# Matching a required effective electron mass within a set of crystals of space group R3m

Calculations with optB88-vdW in SIESTA 5.4.2 are used to find which of 11 crystals of space group R3m has an effective electron mass of 0.227 mₑ, within 0.010 mₑ. They are made for one candidate at a time.

For each candidate, the minimum direct gap is already known from previous calculations, and the table below gathers them.

```
candidate   minimum direct gap (eV)
AlIn4P5                       0.702
SiSnC2                        2.245
B7Sb3P4                       0.939
GaSe                          0.503
InPO3                         0.834
Mg4CdSe2S3                    2.176
TiSiC2                        1.394
Al5As3P2                      2.202
Mg5Se2S3                      2.824
Cd7Se3S4                      0.621
ZnSe                          1.323
```

In earlier results for crystals of space group R3m, the crystals whose minimum direct gap is larger mostly have an effective electron mass that is larger. This trend guides the choice.

The search starts with GaSe. Its effective electron mass is 0.088 mₑ. To bring the value up, we move to a larger minimum direct gap and take InPO3, at 0.834 eV. The calculation gives 0.146 mₑ. Joining the last two results by a straight line, we expect the target at a minimum direct gap of about 1.296 eV. Among those left, ZnSe (1.323 eV) is nearest and gives 0.097 mₑ. Against expectation, ZnSe ends up further from the target. The minimum direct gap is a guide, not a law, and the search continues. To bring the value up, we move to a larger minimum direct gap and take Mg4CdSe2S3, at 2.176 eV. The calculation gives 0.224 mₑ. The result meets the target of 0.227 mₑ within the tolerance, and this crystal is the one sought.